# Locating a desired ionisation energy among films that contain arsenic

The question here is which of 10 films that contain arsenic has an ionisation energy of 5.64 eV, within 0.03 eV. I calculated the ionisation energy for one candidate at a time with LAK in VASP. The geometry of each crystal comes from a prior relaxation with r2SCAN. For each candidate, the band gap was already available from earlier calculations. These values are as follows.

| candidate | crystal structure | film | band gap (eV) |
|---|---|---|---|
| Al5SbAs2P2(010) | Imm2 | 8.1 Å | 1.11 |
| AlIn2As3(010) | Imm2 | 18.9 Å | 1.44 |
| InAs(110) | zinc blende | 10.7 Å | 1.14 |
| AlAs(10-10) | wurtzite | 10.4 Å | 2.12 |
| BeSiAs2(110) | I-42d | 11.3 Å | 0.87 |
| BSi2As(110) | I-42d | 3.6 Å | 0.45 |
| GaAs(110) | zinc blende | 8.0 Å | 1.46 |
| RbAsF6(11-20) | R-3 | 11.4 Å | 6.61 |
| Al3GaBiAs3(11-20) | R3m | 10.3 Å | 0.76 |
| Al3AsPN(11-20) | P3m1 | 7.3 Å | 1.91 |

The choice was guided by earlier results for films that contain arsenic, in which a larger band gap mostly came with a higher ionisation energy.

I began with Al3GaBiAs3(11-20), which gave 4.78 eV. With the result too low, a larger band gap was called for, and Al3AsPN(11-20) (1.91 eV) came next, giving 5.55 eV. I estimated the required band gap at about 2.04 eV with a straight line through the last two points. AlAs(10-10), at 2.12 eV, was the closest match left and gave 5.65 eV. This crystal is the one that was sought, and the search ended after three runs.